It is to be determined which of 9 crystals of space group Pm-3m that contain iodine reaches a density of 3.0 g/cm³, with a tolerance of 0.1 g/cm³. The calculations are run one candidate at a time in Quantum ESPRESSO, with PBE. The mean atomic mass is already known for each candidate and is listed below.

```
candidate  mean atomic mass (u)
K3IO                      52.04
K4IF3                     42.54
Na3IO                     42.37
NaLi3I4                   68.93
Na4H3I                    27.74
Na3SI                     45.59
Na4HI3                    59.21
Ca3PI3                    75.99
Na3LiI4                   72.94
```

Previous calculations on crystals of space group Pm-3m that contain iodine mostly show a higher density for those with a higher mean atomic mass. The search was guided accordingly.

A first calculation for K4IF3 yields 2.4 g/cm³. Since the value is too low, a higher mean atomic mass is looked for. Na4HI3 (59.21 u) is chosen and gives 3.1 g/cm³. This crystal matches the target of 3.0 g/cm³ within the tolerance and is taken as the result of the search.